One candidate at a time, r2SCAN calculations in VASP give the band gap of 12 crystals of space group C2 until one reaches 2.404 eV, within 0.200 eV. The crystal structures were relaxed beforehand with PBEsol.

For all candidates, the mean atomic mass is available beforehand:

| candidate | mean atomic mass (u) |
|---|---|
| Re2N3F3 | 59 |
| Hf2SiGeO8 | 49 |
| ZnCrSi | 48 |
| MgZn2Cd3S6 | 57 |
| Ti2Si3Ge | 42 |
| TiSi2O6 | 22 |
| YScSi2O7 | 27 |
| TaCrP8 | 48 |
| WSnS5 | 66 |
| WGe3O8 | 44 |
| LaYSi2O7 | 36 |
| BaTi2O5 | 39 |

For crystals of space group C2, a higher mean atomic mass has mostly come with a smaller band gap in earlier results, and the choice uses this.

1. The first candidate is Re2N3F3. Its band gap comes out as 0.000 eV.
2. The last result is below the target, so the search moves to a lower mean atomic mass. WGe3O8, with 44 u, gives 1.224 eV.
3. The last two points suggest, on a straight line, a mean atomic mass of about 30 u. With 27 u, YScSi2O7 is the closest remaining choice, giving 5.367 eV.
4. A straight line through the last two results puts the target at a mean atomic mass of about 39 u. Closest among those left is BaTi2O5 (39 u), which gives 2.491 eV.

This is the crystal that was looked for.